At which strain along [100] under uniaxial stress does the volume per atom of Ge3SnO8 (C2/m) reach 9.923 Å³, to within 0.008 Å³? Calculations with rigid-ion Morse in LAMMPS 22 Jul 2025 answer the question. The available runs cover -2, -1, 0, +1 and +2 % and nothing in between.

Starting from +2 %, the calculation gives 10.084 Å³.

It is known that stretching a crystal usually gives it more volume. With the current value too high, the search moves to 0 % and obtains 9.999 Å³.

Treating the change between the last two runs as linear, we expect the target near −1.8 %. The run at −2 %, the nearest available, gives 9.918 Å³.

With the target reached within the tolerance, no further runs are needed. In total the search took three runs.